The aim here is to find the biaxial strain in the (010) plane at which the density of MnFe7 (Cmmm) reaches 8.495 g/cm³, within 0.010 g/cm³. This is done with calculations using PBEsol in VASP. It should be kept in mind that runs are possible only at -0.5, 0, +0.5 and +1 %.

The value at -0.5 %, the first setting tried, is 8.627 g/cm³.

At this stage the value is too high. Since stretching a crystal usually lowers its density, the search moved to +0.5 %, and the calculation there gave 8.524 g/cm³.

From the last two runs, a straight line would reach the target near +0.78 %. Since the nearest available setting is +1 %, the next run uses it and gives 8.475 g/cm³.

In the end, no setting meets the tolerance. The target of 8.495 g/cm³ is bracketed by the neighbouring settings +0.5 % and +1 %, of which +1 % is closer, giving 8.475 g/cm³. If the result changes linearly between them, the target would be reached at about +0.80 %.